Here the minimum direct gap of AlIn3N4 (Pm) should come out at 1.082 eV, within 0.001 eV. The unknown is the biaxial strain in the (001) plane. We search for it with LAK runs in VASP 6.6.1. The calculations used structures already relaxed with a different method, r2SCAN. Runs are only possible at -3, -1.5, 0, +1.5 and +3 %.

At 0 %, the starting point, the value is 1.058 eV. The result lies below the target, and one run gives no direction. So we also run at −1.5 %, which gives 1.082 eV. That lies within the tolerance. The search is complete after two runs.